**Finding the share of Ca replaced by Mg at which CaS (rock salt) reaches a target volume per atom**

The task is to find the share of Ca replaced by Mg at which CaS (rock salt) has a volume per atom of 17.270 Å³, to within 0.200 Å³. Calculations with PBEsol, performed in Quantum ESPRESSO, provide the answer. The setup permits calculations at 0, 25, 50, 75 and 100 %, and no other values can be chosen.

The first run, at 25 %, gives 21.250 Å³. The value is above the target, and one run alone does not indicate the direction of change. A second run at 50 % gives 20.078 Å³.

Since the previous step did not go far enough, the search continues at 75 %, with the result 18.797 Å³. The result approached the target but did not reach it. The next run, at 100 %, gives 17.378 Å³. This agrees with the target of 17.270 Å³ within the tolerance, which concludes the search after four runs.